### Selecting among crystals of four elements by band gap

Among 11 crystals of four elements, the one with a band gap of 1.1 eV, within 0.1 eV, was sought by calculating one candidate after another with revPBE+D3(BJ) in VASP. Each structure entered these calculations after a prior relaxation with PBEsol.

The following table gives the known mean atomic mass of each candidate.

| candidate | structure | mean atomic mass (u) |
|---|---|---|
| Li2MgGeO4 | C2/m | 21.85 |
| CaCdS2O8 | Amm2 | 28.72 |
| AlGa2InSe6 | R3 | 75.51 |
| AlGa2InP4 | C2 | 50.64 |
| LiLaGa3In3 | P-4m2 | 87.43 |
| Na2MgGeO4 | C2/m | 25.86 |
| Al4SbAsP2 | R3m | 45.82 |
| CaLiGaAs2 | P3m1 | 53.32 |
| Zn2Cd4Se3S3 | Pc | 76.12 |
| Al2Ga4As5N | Pm | 60.12 |
| AlGa2InS6 | R3 | 47.36 |

The choice of candidates was guided by a trend seen earlier for crystals of four elements: where the mean atomic mass is higher, the band gap is mostly smaller.

Li2MgGeO4 is taken first, and its band gap comes to 3.6 eV.

The value is too high, which points to a crystal with a higher mean atomic mass, and Al2Ga4As5N, whose mean atomic mass is 60.12 u, yields 0.0 eV.

From a straight line through the last two results, the target should lie at a mean atomic mass of about 48.43 u. Among the remaining crystals, AlGa2InS6, at 47.36 u, is closest and gives 1.1 eV.

This crystal meets the target within the tolerance and ends the search.